### Reaching a target minimum direct gap in ZrHfS4 (P-3m1) by adjusting the strain along [1-100] under uniaxial stress

At what strain along [1-100] under uniaxial stress does the minimum direct gap of ZrHfS4 (P-3m1) come to 1.356 eV, within 0.010 eV? Calculations with PBEsol in CP2K 2026.2 answer this. All calculations start from crystal structures relaxed with PBE+D3(BJ). The available settings are limited to -4.5, -3, -1.5 and 0 %.

At 0 %, the first calculation yields 1.396 eV.

The value from the first run, made at one end of the range of settings, is too high. The remaining candidates all lie on one side of it. Taking −1.5 % next, we get 1.360 eV. The result is close enough to the target, so we are done after two runs.